### Screening of crystals of three elements for a given volume per atom

The question is which of 14 crystals of three elements has a volume per atom of 9.9 Å³, within 1.0 Å³. The volume per atom is calculated for one candidate at a time with PET-MAD-S 1.6+D3(BJ) in UPET. The table below gives the known mean atomic mass of every candidate.

| candidate | mean atomic mass (u) |
|---|---|
| Ga3As2P (P3m1) | 65.00 |
| Ga7InP8 (P3m1) | 53.17 |
| H2SeO3 (P1) | 21.50 |
| Ca3Se2S (P3m1) | 51.71 |
| ScGaN2 (C2/m) | 35.67 |
| Ge2SeS3 (P3m1) | 53.40 |
| MgHg2Te3 (I-4m2) | 134.71 |
| BC2N (P222_1) | 12.21 |
| MgH6C2 (P2_1/c) | 6.04 |
| CdHgBr4 (P-4m2) | 105.44 |
| ZrHfO4 (P2_1/m) | 55.62 |
| Ca3MgF8 (Cmmm) | 24.71 |
| CaGa2P2 (P6_3/mmc) | 48.29 |
| Sn4SeS7 (P3m1) | 64.85 |

For crystals of three elements, the volume per atom is mostly larger where the mean atomic mass is higher, according to earlier results. This relation informs the selection.

1. The first calculation concerns CaGa2P2. Its volume per atom comes out at 20.6 Å³.
2. Since the value exceeds the target, the next candidate should have a lower mean atomic mass. The calculation for MgH6C2, whose mean atomic mass is 6.04 u, gives 8.2 Å³.
3. On a linear estimate from the last two results, the target corresponds to a mean atomic mass of about 11.83 u. The nearest remaining candidate is BC2N, with 12.21 u. It gives 5.8 Å³.
4. Against the expected tendency, BC2N takes the result further from the target. The mean atomic mass evidently does not determine the outcome alone, and the search goes on. Since the value falls short of the target, the next candidate should have a higher mean atomic mass. The calculation for Ca3MgF8, whose mean atomic mass is 24.71 u, gives 12.4 Å³.
5. The straight line defined by the two most recent results reaches the target at a mean atomic mass near 19.98 u. Accordingly, H2SeO3 is calculated next, its mean atomic mass of 21.50 u being the closest among those left. The result is 10.8 Å³.

This lies within the tolerance, and the crystal is accordingly the one being looked for.